Which of 12 arsenic-doped crystals has a substitution energy of 1.27 eV, to within 0.10 eV? We calculate the substitution energy for one candidate at a time, using MACE-MPA-0 in MACE 0.3.16.

From earlier calculations we already know the change in volume per atom of each candidate:

```json
[
  {"candidate": "SnSeS", "crystal structure": "C2", "defect": "As-doped, cell of 24 atoms", "change in volume (%)": 0.3},
  {"candidate": "CuPN2", "crystal structure": "I-42d", "defect": "As-doped, cell of 40 atoms", "change in volume (%)": 4.5},
  {"candidate": "YSb", "crystal structure": "rock salt", "defect": "As-doped, cell of 32 atoms", "change in volume (%)": -1.1},
  {"candidate": "ZnHg3Se2S2", "crystal structure": "Pmm2", "defect": "As-doped, cell of 32 atoms", "change in volume (%)": -0.1},
  {"candidate": "SrTiO3", "crystal structure": "I4/mcm", "defect": "As-doped, cell of 40 atoms", "change in volume (%)": 4.5},
  {"candidate": "TiSiC2", "crystal structure": "P3m1", "defect": "As-doped, cell of 48 atoms", "change in volume (%)": 2.0},
  {"candidate": "Si7Ge", "crystal structure": "R3", "defect": "As-doped, cell of 32 atoms", "change in volume (%)": 0.0},
  {"candidate": "Si3Ge2", "crystal structure": "R3m", "defect": "As-doped, cell of 40 atoms", "change in volume (%)": 0.2},
  {"candidate": "MgTe", "crystal structure": "wurtzite", "defect": "As-doped, cell of 36 atoms", "change in volume (%)": -0.3},
  {"candidate": "Cu2GeS3", "crystal structure": "Imm2", "defect": "As-doped, cell of 30 atoms", "change in volume (%)": 0.8},
  {"candidate": "Mg3SeS2", "crystal structure": "C2/m", "defect": "As-doped, +2% biaxial strain in the (11-20) plane, cell of 24 atoms", "change in volume (%)": 1.3},
  {"candidate": "SiSn", "crystal structure": "P3m1", "defect": "As-doped, cell of 24 atoms", "change in volume (%)": -1.9}
]
```

A helpful pattern from earlier results on arsenic-doped crystals is that a larger change in volume per atom usually comes with a higher substitution energy. We follow it when choosing.

1. The first candidate is As-doped YSb. Its substitution energy comes out as -0.58 eV.
2. Since the value is too low, we look for a larger change in volume per atom. As-doped SnSeS has 0.3 %, and its result is 1.30 eV.

That is close enough to the target of 1.27 eV, so the search ends with this crystal.